## A crystal with a target band gap from a set of films that contain aluminium

Target: a band gap of 1.09 eV, within 0.10 eV, among 10 films that contain aluminium. Each candidate is calculated in turn with PBEsol in Quantum ESPRESSO 7.5.

Earlier calculations provide the mean nearest-neighbour distances below for the candidates.

```json
[
  {"candidate": "Sc2AlIn2N5(100)", "crystal structure": "C2/m", "film": "9.1 Å", "mean nearest-neighbour distance (Å)": 2.1088},
  {"candidate": "Al2AsP(110)", "crystal structure": "Pmn2_1", "film": "6.8 Å", "mean nearest-neighbour distance (Å)": 2.3386},
  {"candidate": "Al6CuRu2(100)", "crystal structure": "C2/m", "film": "12.5 Å", "mean nearest-neighbour distance (Å)": 2.5632},
  {"candidate": "Y2ScAlO6(11-20)", "crystal structure": "R-3", "film": "10.9 Å", "mean nearest-neighbour distance (Å)": 1.9723},
  {"candidate": "Sc3AlN4(010)", "crystal structure": "C2/m", "film": "7.7 Å", "mean nearest-neighbour distance (Å)": 2.0343},
  {"candidate": "Al3Ni(11-20)", "crystal structure": "R-3m", "film": "4.2 Å", "mean nearest-neighbour distance (Å)": 2.5017},
  {"candidate": "MgAl2(0001)", "crystal structure": "CdI2 type", "film": "14.3 Å", "mean nearest-neighbour distance (Å)": 2.9196},
  {"candidate": "CaLaAlO4(100)", "crystal structure": "I4mm", "film": "3.7 Å", "mean nearest-neighbour distance (Å)": 2.0267},
  {"candidate": "Ti4Al2CN(10-10)", "crystal structure": "P-3m1", "film": "5.2 Å", "mean nearest-neighbour distance (Å)": 2.1981},
  {"candidate": "Sc2AlN3(10-10)", "crystal structure": "P-3m1", "film": "5.3 Å", "mean nearest-neighbour distance (Å)": 1.9400}
]
```

The choice is guided by earlier results for films that contain aluminium: where the mean nearest-neighbour distance is larger, the band gap is mostly smaller.

The band gap of Al2AsP(110), the first candidate, comes out as 1.62 eV.

The value is above the target. A candidate with a larger mean nearest-neighbour distance, Al6CuRu2(100) at 2.5632 Å, gives 0.00 eV.

A linear estimate from the last two results gives a mean nearest-neighbour distance of about 2.4121 Å. The closest remaining candidate, Al3Ni(11-20) at 2.5017 Å, yields 0.00 eV.

Search outcome: none found. The rule guiding the search, together with the values obtained so far, points to a mean nearest-neighbour distance from 2.3386 Å to 2.5017 Å. None of the remaining candidates lies in this interval. The nearest value, 1.62 eV, was obtained for Al2AsP(110).